# Among crystals that contain carbon, a crystal with the wanted Debye temperature

The task is to find, among 11 crystals that contain carbon, a crystal with a Debye temperature of 241.53 K within 20.00 K. We calculate one candidate after another with PET-OMat-S, using UPET 0.3.1. Each candidate's volume per atom is known from earlier calculations. The values are as follows.

| candidate | volume per atom (Å³) |
|---|---|
| KHgCO3F (P-6m2) | 15.55 |
| Zr2AgC (P6_3/mmc) | 17.44 |
| TiTaCN (Pmm2) | 10.80 |
| HfWMoC2 (R3m) | 12.72 |
| Mn3Cd2Ni3C2 (P4mm) | 11.94 |
| Ti2VCN2 (I4mm) | 9.51 |
| HfAlC2 (P-6m2) | 13.38 |
| Zr3CN2 (P6_3/mmc) | 12.47 |
| HfTa2C3 (I4/mmm) | 11.61 |
| Al2CO (R-3m) | 10.15 |
| TaRuC2 (P4/mmm) | 10.67 |

Earlier results for crystals that contain carbon show that those with a larger volume per atom mostly have a lower Debye temperature. I use this to guide the choice.

The search opens with HfTa2C3, which gives 539.54 K. This is above the target, so we pick a crystal with a larger volume per atom next: KHgCO3F, with a volume per atom of 15.55 Å³. It gives 245.52 K. The search stops here, after two runs, because this crystal meets the target closely enough.